The question considered is which pressure brings the volume per atom of HfSi2N4 (Cc) to 10.51 Å³, with a tolerance of 0.02 Å³. It is answered by SevenNet-0+D3(BJ) calculations in SevenNet. Results exist for the settings 0, 2, 4 and 6 GPa only. Intermediate settings were not computed.

Starting at 0 GPa, the value obtained is 10.71 Å³. As pressure lowers the volume per atom, and the value obtained so far was too high, the search continued with 2 GPa. The result was 10.61 Å³. A linear estimate from the last two results places the target near 4.0 GPa. The closest setting, 4 GPa, gives 10.51 Å³. As the result falls within the tolerance, the search is complete.